At what share of Sr replaced by Ca does the density of SrSe (rock salt) come to 4.48 g/cm³, within 0.04 g/cm³? I answered this with PBEsol calculations in VASP 6.6.1. Because the available runs cover just 0, 25, 75 and 100 %, the question can only be answered to the resolution of these settings.

The first run, at 75 %, gives 4.09 g/cm³.

This is too low. One result is not enough to tell which way to move, so a second run was done at 25 %, and it gives 4.46 g/cm³.

The result is within the tolerance of the target, so the search finished after two runs.